**Finding the pressure that gives B2PN (P-6m2) a target volume per atom**

At which pressure does the volume per atom of B2PN (P-6m2) reach 12.20 Å³, within 0.09 Å³? Calculations with LDA in GPAW answer this. Only the settings 0, 1.5, 3, 4.5 and 6 GPa are available for runs.

The search starts at 0 GPa with a result of 12.96 Å³. It is known that pressure lowers the volume per atom. As the value so far is too high, 1.5 GPa is chosen next and yields 12.23 Å³. This meets the target 12.20 Å³ within the tolerance. The search ends here, after two runs.